The target is a density of states near the Fermi level of 0.412 states/eV per atom for TiSeS (single layer), within 0.009 states/eV per atom, and the setting to find is the share of S replaced by Te. The runs used LDA in Quantum ESPRESSO. The available settings for runs are 0, 33.3, 66.7 and 100 %, and no others.

Run one, at 100 %: 0.443 states/eV per atom. With the first run at the limit of the range giving a value that was too high, every remaining setting lies on one side of it. Next in line was 66.7 %, which gave 0.415 states/eV per atom. This meets the target of 0.412 states/eV per atom within the tolerance, and the search stops after two runs.